Screening of crystals of space group Ccce for a target value of volume per atom

For 9 crystals of space group Ccce, the task is to find one whose volume per atom equals 18.087 Å³ within 0.300 Å³, by calculating the volume per atom of single candidates in SIESTA 5.4.2 with PBE. The table below lists the candidates together with their mean atomic mass, which is available beforehand.

| candidate | mean atomic mass (u) |
|---|---|
| Al4Pd | 42.87 |
| Al4Pt | 60.60 |
| In4Pd | 113.14 |
| PdSn4 | 116.25 |
| IrSn4 | 133.41 |
| Al4Co | 33.37 |
| CuSn4 | 107.68 |
| In4Cu | 104.57 |
| In4Ag | 113.43 |

Earlier results for crystals of space group Ccce show that those with a higher mean atomic mass mostly have a larger volume per atom. This is used to guide the choice of candidates.

A first calculation for In4Cu gave a volume per atom of 24.341 Å³.

As the last result is too high, Al4Pd, with a lower mean atomic mass (42.87 u), was calculated next and gave 17.719 Å³.

Being below the target, the result points to a higher mean atomic mass. For Al4Pt (mean atomic mass 60.60 u), the calculation gave 17.885 Å³.

This is within the tolerance of the target, so this crystal is the one sought, and the search was ended after three runs.